# Screening of crystals of space group P3m1 that contain copper for a given maximum zone-centre phonon frequency without LO shift

Which of 16 crystals of space group P3m1 that contain copper reaches a maximum zone-centre phonon frequency without LO shift of 196.45 cm⁻¹, within 10.00 cm⁻¹? We answer by computing candidates in turn with MACE-MPA-0 in MACE. Known values of the mean nearest-neighbour distance, from earlier calculations, are listed for each candidate in the table.

| candidate | mean nearest-neighbour distance (Å) |
|---|---|
| Zn5CuO6 | 1.993 |
| NiCuRu2 | 2.562 |
| In3CuAg2Au9 | 2.749 |
| CdCu2O3 | 2.023 |
| Fe2NiCu | 2.530 |
| Al2CuRh2 | 2.484 |
| Zn2CdCuO4 | 2.019 |
| In3CoCu | 2.654 |
| Zn3CuO4 | 1.988 |
| Al2CuAg | 2.652 |
| Al2Co2Cu | 2.398 |
| NiCuPt | 2.548 |
| Al7Co2Ni2Cu4 | 2.429 |
| Cu2AsCl | 2.317 |
| MgCu5O6 | 1.959 |
| TaCo2Cu | 2.515 |

Earlier results for crystals of space group P3m1 that contain copper show that a larger mean nearest-neighbour distance mostly goes with a lower maximum zone-centre phonon frequency without LO shift. This trend guides the choice of candidates. We start with Cu2AsCl, which gives 240.39 cm⁻¹. This exceeds the target. The next candidate has a larger mean nearest-neighbour distance. We choose Al2Co2Cu, with 2.398 Å, which yields 372.05 cm⁻¹. Al2Co2Cu does not follow the trend. Its result moves away from the target, so the mean nearest-neighbour distance is not the sole guide. The search goes on. Since the value is above the target, we try In3CuAg2Au9, with a larger mean nearest-neighbour distance of 2.749 Å. This gives 172.38 cm⁻¹. A straight line through the last two results puts the target at a mean nearest-neighbour distance of about 2.707 Å. Among the remaining candidates, In3CoCu comes nearest, at 2.654 Å. It gives 192.19 cm⁻¹. The target, 196.45 cm⁻¹, is thus met by this crystal. In total the search took four runs.